To find a formation energy of -0.30 eV/atom, within 0.04 eV/atom, among 12 crystals that contain tin, we calculate the formation energy of single candidates in turn, with rVV10 in the unnamed plane-wave code. For each candidate, the table lists the mean nearest-neighbour distance from earlier calculations.

```
candidate     structure  mean nearest-neighbour distance (Å)
TiSnSeS3           P3m1                               2.5532
TaSn2BiO6          Pmm2                               2.0812
ZnGe2SnO4          Pmm2                               2.0721
WSnSe2S2          P-3m1                               2.6011
Ge3SnO4            I4mm                               2.1195
SnGeSiC            P3m1                               2.2523
PtSnS4             P2/m                               2.4697
Sn2TeSeS2            Cm                               2.7392
ScGeSnSbS5         P3m1                               2.7005
Nb2Sn2TeSeS6       P3m1                               2.5998
GeSnSeS              Pm                               2.6174
HgSnTeSe            R3m                               3.0349
```

We let earlier results for crystals that contain tin guide the choice. In those, a larger mean nearest-neighbour distance mostly came with a higher formation energy.

We begin with Ge3SnO4, for which the calculation gives -1.27 eV/atom. We fall short of the target, so the next candidate is WSnSe2S2, with a larger mean nearest-neighbour distance of 2.6011 Å. Its result is -0.31 eV/atom. This value is within the tolerance, so this crystal is the one we wanted.